**Searching crystals of four elements for a chosen minimum direct gap**

The task is to find, among 8 crystals of four elements, one with a minimum direct gap of 1.4 eV, give or take 0.2 eV. Each candidate is calculated in turn with HSE06@PBE in GPAW. Before these calculations, the structures had already been relaxed with LDA. Before any calculation, the mean atomic mass of every candidate is at hand:

```
candidate    structure  mean atomic mass (u)
YInAg2Te4          I-4                   116
Sr2ZrSnO6       P4/mmm                    48
Zn4Si3GeN8         P-4                    33
Zn4Si3GeAs8        P-4                    64
K5AuBiP         P6_3mc                    79
SrCaHf2O6       P4/mmm                    58
AlGaIn2O6           Cm                    42
Sr2HfPbO6         I4/m                    66
```

Among crystals of four elements, a higher mean atomic mass usually goes with a smaller minimum direct gap. The search uses this as a guide. The first candidate is Sr2ZrSnO6. Its minimum direct gap comes out at 5.8 eV. This is above the target. A candidate with a higher mean atomic mass should help, and K5AuBiP has one, at 79 u. Its result is 1.1 eV. This is below the target. A candidate with a lower mean atomic mass should help, and Sr2HfPbO6 has one, at 66 u. Its result is 4.4 eV. The search ends here without a match. Judging by the results so far and the rule that guided the search, the wanted crystal should have a mean atomic mass between 66 u and 79 u. None of the untried candidates falls in that range. The closest result came from K5AuBiP, with 1.1 eV.